Tuning the transverse strain of AlAgS2 (P3m1) by strain along [11-20] under uniaxial stress

Search for the strain along [11-20] under uniaxial stress that brings the transverse strain of AlAgS2 (P3m1) to 0.25 %, within 0.03 %, using WC calculations in SIESTA. The available settings are -1, -0.5, +0.5 and +1 %. No runs are possible between or beyond them.

Run 1, at +1 %, gives -0.26 %. +0.5 % next, because the value is too low and a crystal that is stretched in one direction usually shrinks across it. Result: -0.13 %. Drawing a straight line through the last two points puts the target near -0.96 %. The closest setting on offer is -1 %. Result: 0.25 %. Inside the tolerance, so search finished. Total: three runs.